## A step-by-step screen of crystals that contain magnesium for a wanted formation energy

The task is to pick out, from 15 crystals that contain magnesium, one that has a formation energy of -2.296 eV/atom within 0.090 eV/atom. We calculate the formation energy for a single candidate at a time with AM05, run in SIESTA.

For each candidate we also know the mean nearest-neighbour distance from previous calculations. These values are collected in the following table.

| candidate | structure | mean nearest-neighbour distance (Å) |
|---|---|---|
| Mg4Al6SO12 | I-43m | 1.8480 |
| Mg2Zn3S5 | R3m | 2.3691 |
| Mg4Te2SeS | Pm | 2.5953 |
| Mg4PNCl2 | I-4m2 | 2.3556 |
| Mg4SbNCl2 | I-4m2 | 2.4219 |
| MgIn2Te4 | I-4 | 2.8225 |
| BaMgHfTiO6 | F-43m | 2.1386 |
| MgZnSe2 | P6_3mc | 2.5067 |
| MgCd4HgSe6 | Cm | 2.6357 |
| Mg2SiGeO6 | R3 | 1.8629 |
| MgCdO2 | P3m1 | 2.0453 |
| Mg2SeSO2 | R3m | 1.9670 |
| Mg3Zn5O8 | Pm | 1.9764 |
| MgPbTeSe | R3m | 2.9406 |
| Mg2Zn5CdO8 | Pm | 1.9830 |

A helpful pattern comes from earlier results for crystals that contain magnesium: when the mean nearest-neighbour distance is larger, the formation energy is mostly higher too. We use this to decide where to look. We begin with Mg4Al6SO12, whose formation energy comes out as -2.774 eV/atom. That falls short of the target, so we move to a larger mean nearest-neighbour distance and calculate Mg2Zn5CdO8 (1.9830 Å). The result is -1.749 eV/atom. Estimate by straight line: mean nearest-neighbour distance ≈ 1.9110 Å. Next Mg2SiGeO6 (1.8629 Å): -2.353 eV/atom. With this result we have found the crystal we were after, and no further calculations are needed. In total, the search for -2.296 eV/atom took three runs.